PBE calculations in VASP are used to find at which biaxial strain in the (001) plane the mean nearest-neighbour distance of ZnCdO2 (Cm) equals 2.0782 Å, within 0.0008 Å. The accessible settings are limited to -1.5, -0.75, 0, +0.75 and +1.5 %, and no intermediate values can be run.

The search starts at +0.75 %, which gives 2.0748 Å.

So far the result is too low, and stretching a crystal usually moves its atoms apart. This points to +1.5 % as the next setting, which yields 2.0786 Å.

Here the result falls within the tolerance, which concludes the search.

By interpolation, the setting for exactly 2.0782 Å is about +1.421 %.